**Adjusting strain along [001] under uniaxial stress to reach a chosen density in Cu2AgSn (Pm)**

For Cu2AgSn (Pm), the density depends on the strain along [001] under uniaxial stress. Runs with PET-OMAD-S in UPET find the strain along [001] under uniaxial stress that gives 9.559 g/cm³, within 0.006 g/cm³. Only the settings 0, +1.2, +2.4 and +3.6 % can be computed.

Run 1 is at 0 %. It gives 9.571 g/cm³.

The value is too high. We know that stretching a crystal usually lowers its density. So we move to +2.4 %. The result is 9.511 g/cm³.

Since the target lies between the results at 0 % and +2.4 %, the next run is at +1.2 %. It gives 9.542 g/cm³.

Between 0 % and +1.2 % there is no further setting. The target 9.559 g/cm³ lies between their results. Neither is within the tolerance. We report 0 % as the closest, with 9.571 g/cm³. A straight line through the two results gives about +0.5 %.